Which of 13 crystals of three elements has a formation energy of -1.901 eV/atom, within 0.100 eV/atom? The formation energy is calculated with SevenNet-0 in SevenNet 0.13.0, one candidate at a time.

The following table lists the mean nearest-neighbour distance for every candidate, taken from earlier calculations.

```
candidate                   mean nearest-neighbour distance (Å)
NbSbO4 (Cmmm)                                             2.059
HfAgSn (half-Heusler)                                     2.911
NaBiTe2 (R-3m)                                            3.203
TiTaO4 (Cmmm)                                             2.017
CaFe2As2 (I4/mmm)                                         2.480
YAlO3 (P6_3/mmc)                                          1.949
LaNi2Si (R-3m)                                            2.503
RbCaBr3 (cubic perovskite)                                3.107
SiGeO4 (P6_3)                                             1.643
Al2In3P5 (Imm2)                                           2.446
CaNb2Se6 (P4_2/mnm)                                       2.584
Zr3HfSi4 (Pm)                                             2.603
In3SbO6 (R3)                                              2.178
```

Earlier results for crystals of three elements show that those with a larger mean nearest-neighbour distance mostly have a higher formation energy. This guides the choice among the candidates. The search starts with In3SbO6, which gives -1.468 eV/atom. Since the value lies above the target, TiTaO4 is chosen next for its smaller mean nearest-neighbour distance of 2.017 Å. It yields -2.897 eV/atom. Drawing a straight line through the last two results gives a mean nearest-neighbour distance of about 2.129 Å. NbSbO4, with 2.059 Å, lies nearest and yields -1.922 eV/atom. Its result meets the target of -1.901 eV/atom within the tolerance, and the search among the crystals ends.